Calculations with PBE in Quantum ESPRESSO determine at which share of Cd replaced by Mg the volume per atom of CdO (rock salt) reaches 12.161 Å³ within 0.200 Å³. Calculations are available only at 0, 25, 50, 75 and 100 %.

A first run at 75 % gives 10.979 Å³.

This falls short of the target, and a single point does not show which way to move. A run at 50 % gives 12.028 Å³.

The target of 12.161 Å³ is thus met within tolerance, after two runs.